The aim is to find, among 10 crystals that contain magnesium, a crystal with an elastic constant C33 of 113 GPa, accepted within 7 GPa. Each candidate is calculated separately with PBEsol, using the unnamed code.

Before the search begins, the mean nearest-neighbour distance of each candidate is taken from earlier calculations and listed in the table that follows.

| candidate | structure | mean nearest-neighbour distance (Å) |
|---|---|---|
| Mg2SiSnO6 | R3 | 1.8814 |
| Mg2Zn2CdS5 | I-4m2 | 2.3857 |
| Mg2TaPt3 | P4/mmm | 2.7561 |
| Mg2Zn2CdSe5 | I-4m2 | 2.5058 |
| MgZn3Se4 | P3m1 | 2.4529 |
| Y3Mg2Sn | P-3m1 | 3.1562 |
| MgZn3O4 | P4/mmm | 2.1196 |
| MgTi4InC2 | P-6m2 | 2.3369 |
| MgSb2O6 | P4_2/mnm | 2.0002 |
| Mg2Ni3N | R-3m | 2.3049 |

Among crystals that contain magnesium, a larger mean nearest-neighbour distance has mostly gone with a lower elastic constant C33 in earlier results. This trend guides the choice of candidates. The first candidate is Mg2Zn2CdSe5, with a calculated elastic constant C33 of 72 GPa. To bring the value up, the next candidate should have a smaller mean nearest-neighbour distance. The choice is MgTi4InC2, at 2.3369 Å, which gives 217 GPa. The last two results, joined by a straight line, meet the target at a mean nearest-neighbour distance of about 2.4580 Å. Of the remaining crystals, MgZn3Se4 (2.4529 Å) is closest. It gives 109 GPa. With this result inside the tolerance, the crystal is identified, and the workflow stops after three runs.